**Matching a required transverse speed of sound among crystals that contain calcium**

Calculations with SevenNet-0 in SevenNet, made for one candidate at a time, are to find which of 10 crystals that contain calcium has a transverse speed of sound of 2.422 km/s, within 0.090 km/s.

For all candidates, the mean atomic mass is known beforehand. It is listed below.

| candidate | mean atomic mass (u) |
|---|---|
| BaCaSn2O6 (Amm2) | 51 |
| CaLaTiAlO6 (F-43m) | 35 |
| SrCaHf2O6 (Amm2) | 58 |
| Ca2TaAlO6 (Fm-3m) | 38 |
| CaCuSe2 (P4/mmm) | 65 |
| Ba3SrCa2O6 (P-62m) | 56 |
| SrCaCo2O4 (I4/mmm) | 39 |
| SrCaCr2O4 (I4/mmm) | 37 |
| CaMg2CdSe4 (Cm) | 65 |
| BaCaHf2O6 (Pmm2) | 63 |

Previous results for crystals that contain calcium show mean atomic mass and transverse speed of sound mostly moving in opposite directions, those with a higher mean atomic mass having a lower transverse speed of sound. This guides the selection.

CaMg2CdSe4 is taken first, with a result of 1.894 km/s.

The result is too low. The next candidate therefore has a lower mean atomic mass: Ba3SrCa2O6, at 56 u, which gives 2.407 km/s.

It is thus the crystal that was looked for.